Calculations with r2SCAN in VASP locate the biaxial strain in the (001) plane that brings the density of CsO (Immm) to 4.506 g/cm³, within 0.010 g/cm³. The runs are restricted to -1.2, 0, +1.2 and +2.4 %.

A first calculation at -1.2 % yields 4.761 g/cm³.

The result is too high, and because stretching a crystal usually lowers its density, the correction points toward +1.2 %. The run there gives 4.594 g/cm³.

By a straight line through the two latest runs, the target lies at about +2.5 %, so +2.4 % is next, giving 4.511 g/cm³.

The target of 4.506 g/cm³ is thus met within the tolerance.